Using PBEsol in CP2K, we look for the biaxial strain in the (100) plane at which the strain normal to the plane of Ge2Bi2Te5 (Cm) equals -0.28 % to within 0.07 %. Keep in mind that calculations can be run only at -2, -1, +1 and +2 %, so the answer has to be one of these settings.

The first run, at -2 %, gives 0.88 %.

The result so far is too high, and a crystal that is stretched in a plane usually gets thinner across it. On that basis the search continues with +1 %, which returns -0.31 %.

The result lies within the tolerance, which completes the search after two runs.

An interpolation between the runs suggests that exactly -0.28 % lies at about +0.92 %.